**Search among crystals of three elements for a given density**

Target: a density of 8.545 g/cm³, within 0.300 g/cm³, among 13 crystals of three elements. Each candidate is calculated in turn with PBEsol in the unnamed code.

Each candidate's mean atomic mass is already available, as listed below.

<table>
<tr><th>candidate</th><th>mean atomic mass (u)</th></tr>
<tr><td>Mg2AgAu (P4/mmm)</td><td>88.4</td></tr>
<tr><td>TaSiAs (P4/nmm)</td><td>94.7</td></tr>
<tr><td>Cu6SiO8 (F-43m)</td><td>35.8</td></tr>
<tr><td>LaAu2B2 (I4/mmm)</td><td>110.9</td></tr>
<tr><td>CrPt3Si4 (R3)</td><td>93.7</td></tr>
<tr><td>RuPSe (P2_1/c)</td><td>70.3</td></tr>
<tr><td>MgZnTe2 (I-42d)</td><td>86.2</td></tr>
<tr><td>Al3NiRu2 (P-3m1)</td><td>57.0</td></tr>
<tr><td>InHO2 (Pmn2_1)</td><td>37.0</td></tr>
<tr><td>TiAl6Ru3 (Amm2)</td><td>51.3</td></tr>
<tr><td>VMoSi4 (Cmme)</td><td>43.2</td></tr>
<tr><td>CaPbCl4 (R-3m)</td><td>64.8</td></tr>
<tr><td>TiGe3O8 (P-4m2)</td><td>32.8</td></tr>
</table>

The choice is guided by earlier results for crystals of three elements: where the mean atomic mass is higher, the density is mostly higher as well.

We start with CrPt3Si4, which gives 11.514 g/cm³.

This is too high, so a crystal with a lower mean atomic mass is next: CaPbCl4, at 64.8 u. It gives 4.151 g/cm³.

By a straight line through the two latest results, the target lies near a mean atomic mass of 82.0 u. MgZnTe2, at 86.2 u, is nearest and gives 4.684 g/cm³.

Too low, so we move to a higher mean atomic mass: Mg2AgAu, with 88.4 u, gives 8.420 g/cm³.

With the target of 8.545 g/cm³ met within tolerance, this crystal ends the search. In total, four runs were made.